**Finding the share of Y replaced by In that gives YCuO2 (R-3m) a chosen band gap**

The target is a band gap of 1.67 eV for YCuO2 (R-3m), within 0.10 eV, and the variable to adjust is the share of Y replaced by In. Each run was a calculation with HSE06 in VASP 6.6.1. Prior to the calculations reported here, each structure was relaxed with r2SCAN. Because the available runs cover just 0, 33.3, 66.7 and 100 %, the question can only be answered to the resolution of these settings.

I started at 0 %, which gives 3.95 eV. The first run used the setting at one end of the available range, and the value it gave was too high. This meant that only the settings on one side of it were left to try, so the next run used 33.3 %, which gave 3.25 eV. Since the last step did not go far enough, the next run was at 66.7 %, further on. The result is 2.40 eV. The last two runs, joined by a straight line, point to about 95 %. At 100 %, the closest setting to that, the value is 1.71 eV. This lies close enough to the target of 1.67 eV, and the search was therefore stopped after four runs.